**Setting the shortest interatomic distance of Pd (fcc) through control of isotropic strain**

At which isotropic strain the shortest interatomic distance of Pd (fcc) reaches 2.873 Å, within 0.002 Å, is determined below by a series of PBE calculations in the unnamed code. The available runs are restricted to the settings -2.55, 0, +0.83, +2.93, +3.16 and +3.97 %.

The first run, at 0 %, gives 2.790 Å. As the current value is too low and stretching the lattice lengthens the bonds, the search moves to +2.93 %. The result there is 2.872 Å. With 2.872 Å at +2.93 %, the target of 2.873 Å is met. In total, two runs were needed.